The maximum atomic spin moment of Ti4CrMoN6 (C2/m) depends on the strain along [100] under uniaxial stress. We seek the setting that gives 2.16 μB, within 0.01 μB, using calculations with PBEsol in VASP 6.6.1. Runs may be carried out at 0, +1.2, +2.4 and +3.6 %, and at no other settings.

The first run, at 0 %, gives 2.03 μB. The first run was placed at one end of the range of settings, and its result came out too low. Only settings on one side are left to try, so the search moves to +1.2 %, which gives 2.07 μB.

Drawing a straight line through the two most recent points, we expect the target at roughly +3.9 %. The closest setting we can use is +3.6 %. It gives 2.16 μB. The result is within the tolerance, so the target of 2.16 μB is met and no further runs are needed.